**Finding the share of Ga replaced by In that gives Al2Ga3N5 (Cm) its wanted density**

The task: find the share of Ga replaced by In that gives Al2Ga3N5 (Cm) a density of 5.0 g/cm³, within 0.1 g/cm³. We use PET-OMat-S+D3(BJ) in UPET 0.3.1. Only the settings 0, 33.3, 66.7 and 100 % are available for a run, and the search stays within them.

The first run, at 33.3 %, gives 5.3 g/cm³.

The value is too high, but one run cannot tell us the direction. So we try 100 % and obtain 5.8 g/cm³.

We reverse direction, because the last step increased the distance to the target. At 0 % we get 5.0 g/cm³.

This lies within the tolerance, so the search stops after three runs.